### Selecting a crystal by minimum direct gap among crystals that contain tin

PBEsol calculations in VASP are run one candidate at a time to find which of 9 crystals that contain tin has a minimum direct gap of 2.2 eV, within 0.1 eV. For the candidates, earlier calculations provide the mean nearest-neighbour distance listed here.

| candidate | structure | mean nearest-neighbour distance (Å) |
|---|---|---|
| Ba3Sn4PbO12 | Pmm2 | 2.19 |
| BaCaSn2O6 | Fm-3m | 2.21 |
| MgCd2SnS4 | P3m1 | 2.53 |
| Si2Ge3Sn | I-4m2 | 2.45 |
| CaZrSnPbO6 | F-43m | 2.20 |
| CsSnI3 | Pnma | 3.24 |
| SnPb3Te4 | Cmmm | 3.19 |
| ZrHfSn2Se8 | C2 | 2.53 |
| TiSnO4 | P6_3mc | 1.82 |

For crystals that contain tin, earlier results indicate that the minimum direct gap is mostly smaller where the mean nearest-neighbour distance is larger, which informs the choice of candidate.

ZrHfSn2Se8 is the first candidate. Its minimum direct gap is 0.8 eV.

TiSnO4 follows, as its mean nearest-neighbour distance of 1.82 Å is smaller and the last result was too low. The result is 3.9 eV.

From a linear estimate through the last two results, the target lies near a mean nearest-neighbour distance of 2.21 Å. The closest remaining candidate is BaCaSn2O6, at 2.21 Å, giving 1.1 eV.

Using a straight line through the last two results, the target mean nearest-neighbour distance is about 2.06 Å. Among the remaining candidates Ba3Sn4PbO12 is closest, at 2.19 Å, and yields 1.3 eV.

After four runs, no crystal matching the target of 2.2 eV was found. The results and the search rule place the required mean nearest-neighbour distance between 1.82 Å and 2.19 Å. No remaining candidate lies in this interval. Closest so far: Ba3Sn4PbO12, with 1.3 eV.